**Matching a desired substitution energy among germanium-doped crystals**

Among 11 germanium-doped crystals, the search looks for one whose substitution energy comes to 1.3 eV, give or take 0.1 eV, calculating candidates one by one with PET-OMat-S in UPET.

For every candidate, the distance to the site's neighbours is known from previous calculations, as the following table shows.

```json
[
  {"candidate": "AlIn2SbP2", "crystal structure": "I-4m2", "defect": "Ge-doped, cell of 30 atoms", "mean distance to neighbours (Å)": 2.552},
  {"candidate": "Al3Ag", "crystal structure": "C2/m", "defect": "Ge-doped, cell of 36 atoms", "mean distance to neighbours (Å)": 2.909},
  {"candidate": "InCo3BiS2", "crystal structure": "R-3m", "defect": "Ge-doped, cell of 28 atoms", "mean distance to neighbours (Å)": 2.676},
  {"candidate": "Al2In2SbP3", "crystal structure": "Pm", "defect": "Ge-doped, cell of 32 atoms", "mean distance to neighbours (Å)": 2.530},
  {"candidate": "AlBN2", "crystal structure": "–", "defect": "Ge-doped, sheet, cell of 32 atoms", "mean distance to neighbours (Å)": 1.792},
  {"candidate": "SrAl4", "crystal structure": "I4/mmm", "defect": "Ge-doped, cell of 25 atoms", "mean distance to neighbours (Å)": 2.659},
  {"candidate": "ZrHfAl4C5", "crystal structure": "R3m", "defect": "Ge-doped, cell of 33 atoms", "mean distance to neighbours (Å)": 1.994},
  {"candidate": "AgGaS2", "crystal structure": "I-42d", "defect": "Ge-doped, cell of 32 atoms", "mean distance to neighbours (Å)": 2.307},
  {"candidate": "AlP", "crystal structure": "zinc blende", "defect": "Ge-doped, cell of 32 atoms", "mean distance to neighbours (Å)": 2.376},
  {"candidate": "Ta2O5", "crystal structure": "C2/c", "defect": "Ge-doped, cell of 28 atoms", "mean distance to neighbours (Å)": 1.948},
  {"candidate": "GaAs", "crystal structure": "wurtzite", "defect": "Ge-doped, cell of 36 atoms", "mean distance to neighbours (Å)": 2.508}
]
```

Earlier results for germanium-doped crystals offer a useful guide: among them, a larger distance to the site's neighbours mostly goes with a lower substitution energy. That pattern shapes the choice of which candidate to try. The first candidate is Ge-doped SrAl4, and its substitution energy comes out at 0.0 eV. The value lies below the target. A smaller distance to the site's neighbours is needed, and Ge-doped AlP, with 2.376 Å, gives 1.4 eV. With that, the target of 1.3 eV is met within the tolerance, and the search has found its crystal after two runs.